Finding the share of V replaced by Cr at which VBrO (single layer) reaches a given lattice parameter a

We want to find the share of V replaced by Cr that brings the lattice parameter a of VBrO (single layer) to 3.31 Å, with a tolerance of 0.01 Å, using PBE calculations in Quantum ESPRESSO. We are restricted to the settings 0, 25, 50, 75 and 100 %, and no other runs can be performed.

Starting at 0 %, we find 3.44 Å. The first run sat at the very edge of the available settings, and its value came out too high. That leaves only one direction in which to move, so the next run uses 50 %. The result is 3.37 Å. From a linear estimate through the last two runs, the target should lie near 93 %. The closest setting on offer is 100 %, which gives 3.31 Å. This falls within the tolerance, and with it the search ends after three runs in all.